Among 13 crystals that contain gallium, we search for one whose minimum direct gap equals 3.619 eV to within 0.100 eV. Each candidate is calculated in turn with rSCAN in GPAW. Structural relaxation had been carried out beforehand with PBEsol, and these structures were used without change.

The following table gives the mean atomic mass, already available for all candidates.

| candidate | mean atomic mass (u) |
|---|---|
| Ga3InN4 (P3m1) | 48 |
| GaAlAs2 (P3m1) | 62 |
| AlGaSbAs (R3m) | 73 |
| GaAlP2 (Pmn2_1) | 40 |
| Ga2AsP (P-4m2) | 61 |
| Ga2AsP (Pmn2_1) | 61 |
| AlGa3O6 (Cm) | 33 |
| AlGaTlP3 (Imm2) | 66 |
| Al2GaP3 (C222) | 36 |
| Ga4Sb2AsP (Cm) | 79 |
| ScGa3O6 (Cm) | 35 |
| AlGaIn2Sb4 (Pmm2) | 102 |
| AlGaIn2Se6 (Cm) | 80 |

Within crystals that contain gallium, earlier results link a higher mean atomic mass to a smaller minimum direct gap in most cases, which offers a guide for the search.

The first candidate is AlGaIn2Se6, and its minimum direct gap comes out as 1.567 eV. Being below the target, this result leads us to ScGa3O6, which has a lower mean atomic mass of 35 u. The calculation returns 3.420 eV. As the value is too low, the next candidate should have a lower mean atomic mass. For AlGa3O6, with 33 u, the calculation gives 3.560 eV. This crystal is therefore the one being looked for, and the search stops.